Among 11 crystals that contain tin, one with a volume per atom of 25.67 Å³ within 0.60 Å³ is sought. Candidates are calculated one after another using r2SCAN in VASP. The candidates and their previously known mean atomic mass are as follows.

```
candidate           mean atomic mass (u)
LaSn2O6 (I-42m)                       52
In2AuSn2 (C2/c)                      133
SiSn (CsCl type)                      73
MoSn3S8 (R-3m)                        59
Si2GeSn (Fmm2)                        62
Si4Ge5Sn3C4 (Cm)                      55
In2SnTe (I-42d)                      119
SnTe (R3m)                           123
Ca2SnPBr3 (P4/mmm)                    67
MgSn (rock salt)                      72
ZrWSn2S8 (C2/m)                       64
```

Among crystals that contain tin, a higher mean atomic mass has in earlier results mostly gone together with a larger volume per atom, and the selection follows this relation.

1. The search begins with MoSn3S8, whose volume per atom comes out as 23.26 Å³.
2. As the result falls short of the target, the next candidate has a higher mean atomic mass. This is MgSn, at 72 u, which gives 26.10 Å³.

This crystal is therefore the one sought, and the search ends.